Task: find the strain along [100] under uniaxial stress that gave Ni2Cu3 (C2/m) a mean nearest-neighbour distance of 2.45 Å, to within 0.01 Å. The calculations were done with MACE-MPA-0 in MACE. Only -3, -2, -1 and 0 % were open to calculation, so the answer had to be chosen from among these values.

The search started with a run at 0 %, which gave 2.50 Å. At this stage the value was too high. It is known that stretching a crystal usually moves its atoms apart. The search therefore continued with -2 %, and the result was 2.47 Å. According to a straight line through the two latest points, the target lay near -3.3 %. A run at -3 %, as close to this as possible, gave 2.45 Å. With the result inside the tolerance around the target of 2.45 Å, the search finished after three runs.